We want to find, among 9 crystals that contain caesium, one with an effective hole mass of 0.346 mₑ, give or take 0.050 mₑ. I calculate the effective hole mass with r2SCAN+rVV10 in the unnamed code for one candidate after the other. Here is the band gap of each candidate, as known from earlier calculations:

| candidate | structure | band gap (eV) |
|---|---|---|
| Cs2GePbI6 | Fm-3m | 1.014 |
| Cs2Sn2O3 | R-3m | 1.144 |
| Cs2Pb2O3 | R-3m | 1.483 |
| CsLiCdF4 | P4/mmm | 3.655 |
| Cs2Pb2I3Cl3 | P-4m2 | 1.941 |
| CsF | rock salt | 6.086 |
| Cs2MgPbBr6 | Pmm2 | 2.340 |
| Cs2Ge2O3 | R-3m | 1.372 |
| Cs2TiBr3Cl3 | R3m | 1.892 |

The choice was guided by earlier results for crystals that contain caesium, where those with a larger band gap mostly had a larger effective hole mass.

I started with Cs2Sn2O3, which gave 0.238 mₑ. The result lies below the target. The next candidate was Cs2Ge2O3, with a larger band gap of 1.372 eV, and it gave 0.282 mₑ. The value is too low, so the next choice was Cs2Pb2O3, whose band gap is larger at 1.483 eV. It came out at 0.313 mₑ. That matches the target of 0.346 mₑ within the tolerance, so this is the crystal I was looking for. It took three runs to find it.